At which biaxial strain in the (0001) plane does the volume per atom of CsIO3 (R3m) reach 18.9 Å³, within 0.1 Å³? Calculations with PBEsol in VASP answer this. Calculations are available only at the following settings: -2.4, -1.6, -0.8 and 0 %.

The search begins at 0 %, where the result is 19.5 Å³. The value so far is too high. Since stretching a crystal usually gives it more volume, the next setting should lie on the side this indicates, so we try -1.6 %. It gives 19.1 Å³. Taking the last two runs and joining them with a straight line, we expect the target at roughly -2.40 %. The closest available setting, -2.4 %, gives 18.9 Å³. With this, the target of 18.9 Å³ is met within the tolerance, and the search is complete.